To find the strain along [100] under uniaxial stress that gives MgZnO2 (C2/m) a minimum direct gap of 2.49 eV (within 0.01 eV), I ran VASP with LDA at several settings. All crystal structures come from an earlier relaxation with PBEsol. The calculations can only be done at -3.6, -2.4, -1.2 and 0 %, so those are the values to pick from.

At -2.4 %, the result was 2.47 eV. That was below the target, and one run can't show the direction. A second run at -1.2 % gave 2.45 eV. Drawing a straight line through the last two points gives about -3.6 %. The closest I could run was -3.6 %, which gave 2.50 eV. This lies within the tolerance of the target. The search took three runs.

Here are all the runs, in the order I made them.

```
strain (%)  minimum direct gap (eV)
-2.4                           2.47
-1.2                           2.45
-3.6                           2.50
```